**The band gap we want: a search through crystals of two elements**

The question is which of 12 crystals of two elements has a band gap of 2.3 eV, within 0.2 eV. I calculate the band gap with r2SCAN+D3(BJ) in VASP 6.6.1, one candidate at a time. I relaxed the crystal structures beforehand with PBE, a different method from the one behind these values.

The mean atomic mass is known for all candidates, as listed below.

| candidate | structure | mean atomic mass (u) |
|---|---|---|
| GaN | wurtzite | 41.9 |
| Na2Au | I4/mcm | 81.0 |
| InN | rock salt | 64.4 |
| CdS | NiAs type | 72.2 |
| SiO2 | I4/mmm | 20.0 |
| AgSn3 | Cu3Au type | 116.0 |
| MgO | P6_3/mmc | 20.2 |
| Sr2Pb3 | P4/mbm | 159.4 |
| AuO2 | Fd-3m | 76.3 |
| Ge3N4 | Fd-3m | 39.1 |
| Li2Te | antifluorite | 47.2 |
| LaF3 | Fm-3m | 49.0 |

For crystals of two elements, earlier results show the band gap mostly falling as the mean atomic mass rises. I use this to pick the next candidate. My first calculation is for AgSn3 and gives 0.0 eV. The result falls short, so a crystal with a lower mean atomic mass comes next. For AuO2 (76.3 u) I get 0.0 eV. The value is too low. Next is Ge3N4, with a lower mean atomic mass of 39.1 u, and it gives 2.3 eV. This meets the target 2.3 eV within the tolerance, and the search ends with this crystal.